Target: a formation energy of -2.55 eV/atom, within 0.10 eV/atom. Candidates: 15 crystals of four elements. Method: r2SCAN in VASP 6.6.1, one candidate per run. For each candidate, the mean nearest-neighbour distance from earlier calculations is as follows:

```
candidate,structure,mean nearest-neighbour distance (Å)
NbSi2GeO8,Pm,1.828
Y2Sc5InN8,Pm,2.279
Ni6Pd2SiGe7,Pm,2.351
In2B2Sb3As,Pmm2,2.423
HfSi2GeO8,P1,1.784
Sc2TaNbO8,P1,1.944
Ru2Mo2P3C,P3m1,2.335
Si5GeSn2C2,Cm,2.094
AlIn3Sb2P2,R3m,2.620
GeSnSeS3,P1,2.279
ZrHf2NbO8,Cmmm,2.058
Ca2CuCl2O2,I4/mmm,2.323
NbSi2BiO8,I-4m2,1.733
Mg3Sn2As2O2,I4/mmm,2.440
Hf3SnPb2O9,P4/mmm,2.226
```

The choice draws on earlier results for crystals of four elements: there, a larger mean nearest-neighbour distance usually comes with a higher formation energy.

The first run, on Mg3Sn2As2O2, yields -0.98 eV/atom.

A smaller mean nearest-neighbour distance should lower the result, so Si5GeSn2C2 (2.094 Å) follows and gives 0.23 eV/atom.

The result for Si5GeSn2C2 moved away from the target, against the rule of thumb, so the mean nearest-neighbour distance is not all that counts. The search goes on. A smaller mean nearest-neighbour distance should lower the result, so NbSi2BiO8 (1.733 Å) follows and gives -2.54 eV/atom.

With this result, the crystal sought is found after three runs.